Using PBEsol in VASP, we calculate the mean nearest-neighbour distance of 15 crystals that contain vanadium one by one until one reaches 2.73 Å, within 0.03 Å.

Each candidate's mean atomic mass is known from the start and appears in the following table.

| candidate | mean atomic mass (u) |
|---|---|
| VF3 (R-3c) | 26.98 |
| Ti2V2PdSi3 (Pmmm) | 48.54 |
| HfVRe (Imma) | 138.55 |
| Zr3VC4 (Pm-3m) | 46.58 |
| VPd4Ge (P-6m2) | 91.54 |
| Ta5NbV2S12 (P321) | 74.21 |
| ErYV2O8 (I-4) | 40.50 |
| VCr2AlSe6 (R3) | 65.57 |
| V2Sb2P3Cl3 (Pmm2) | 54.47 |
| V5Al (Cmmm) | 46.95 |
| VPO5 (P4/nmm) | 23.13 |
| VCoSi2 (P2_1) | 41.51 |
| VN (rock salt) | 32.47 |
| VGaS4 (Cmmm) | 41.48 |
| Hf2VC3 (I4/mmm) | 73.99 |

For crystals that contain vanadium, previous results suggest a simple guide: where the mean atomic mass is higher, the mean nearest-neighbour distance is mostly larger as well. The candidates are picked with this in mind. We begin with V2Sb2P3Cl3. Its mean nearest-neighbour distance comes out as 2.38 Å. Because this is too low, we try VPd4Ge, which has a higher mean atomic mass (91.54 u), and obtain 2.54 Å. A linear estimate through the last two results gives a mean atomic mass of about 135.56 u. Next is HfVRe, with 138.55 u, the closest among the remaining candidates. The result is 2.72 Å. At 2.72 Å, the value for HfVRe is close enough to 2.73 Å, so the search is complete after three runs.